### Screening of crystals of three elements for a target maximum zone-centre phonon frequency without LO shift

Which of 9 crystals of three elements has a maximum zone-centre phonon frequency without LO shift of 231.7 cm⁻¹ within 20.0 cm⁻¹? To answer this, the maximum zone-centre phonon frequency without LO shift was calculated candidate by candidate using PBEsol in Quantum ESPRESSO.

Values of the bulk modulus from earlier calculations are collected below for all candidates.

| candidate | structure | bulk modulus (GPa) |
|---|---|---|
| AlCuTe2 | I-42d | 57.94 |
| Li2AgCl3 | Immm | 40.19 |
| ZnGeN2 | R-3m | 216.37 |
| VW2N3 | R32 | 397.53 |
| Hf3CuN4 | Pm-3m | 274.24 |
| Y2InN3 | P-3m1 | 172.23 |
| Hf3Si3N8 | R3 | 161.69 |
| HgCdSe2 | P-4m2 | 51.80 |
| NaSrP | half-Heusler | 34.75 |

For crystals of three elements, earlier results indicate that the maximum zone-centre phonon frequency without LO shift tends to be higher when the bulk modulus is higher. This was used to select the next candidate.

1. The search starts with Y2InN3, which gives 561.0 cm⁻¹.
2. The result is too high. The next candidate, NaSrP, has a lower bulk modulus (34.75 GPa) and gives 210.9 cm⁻¹.
3. From a straight line through the previous two results, the target corresponds to a bulk modulus of about 42.92 GPa. Li2AgCl3, at 40.19 GPa, is nearest among those left. Its result is 278.8 cm⁻¹.

The search was stopped after three runs. According to the results so far and the rule used to select candidates, the sought crystal should have a bulk modulus in the range 34.75 GPa to 40.19 GPa. No untried candidate lies in this range, and the closest value obtained was 210.9 cm⁻¹, for NaSrP.